Finding the biaxial strain in the (111) plane that gives Mg4TeSe3 (Pm-3m) the wanted maximum zone-centre phonon frequency without LO shift

We look for the biaxial strain in the (111) plane at which Mg4TeSe3 (Pm-3m) has a maximum zone-centre phonon frequency without LO shift of 283.9 cm⁻¹, within 2.0 cm⁻¹, and run PBEsol calculations in VASP 6.6.1 to find it. We pick the answer from -2, -1, 0, +1 and +2 %, because those are the only settings we can run.

Starting at 0 %, we obtain 276.6 cm⁻¹. The result falls short, and a single run does not tell us which way to move. A run at +1 % gives 268.9 cm⁻¹.

From the last two runs, a linear estimate gives about -0.9 %. The nearest setting we can use is -1 %, and it gives 284.3 cm⁻¹. This meets the target of 283.9 cm⁻¹ within the tolerance, which ends the search after three runs.